This part of the data set records a search for the pressure that brings the lattice parameter a of VSi5C6 (P-4m2) to 3.087 Å, to within 0.002 Å, using calculations with PBE in VASP 6.6.1. Calculations in this data set can be run only at 0, 2.5, 5, 7.5 and 10 GPa, and no intermediate settings are available.

The search begins at 0 GPa, where the result is 3.110 Å. The result up to here was too high. Given that pressure usually shortens the lattice parameters, the appropriate next setting was 2.5 GPa, and it gave 3.097 Å. Drawing a straight line through the two most recent results puts the target at about 4.4 GPa. The closest setting that can be used is 5 GPa, which gives 3.086 Å. This meets the target of 3.087 Å within the tolerance, and the search stopped after three runs in total.